For WMoS2O2 (P-6m2), we want a lattice parameter a of 2.959 Å (within 0.002 Å) and ask which pressure gives it. Calculations with PBE+D3(BJ) in the unnamed code were used to find out. The calculations could be done at 0, 2, 4 and 6 GPa only.

At 0 GPa, the result is 2.971 Å.

Since pressure usually shortens the lattice parameters and our value was too high, it made sense to try 2 GPa next. That run gave 2.960 Å. This meets the target of 2.959 Å within the tolerance, which ends the search.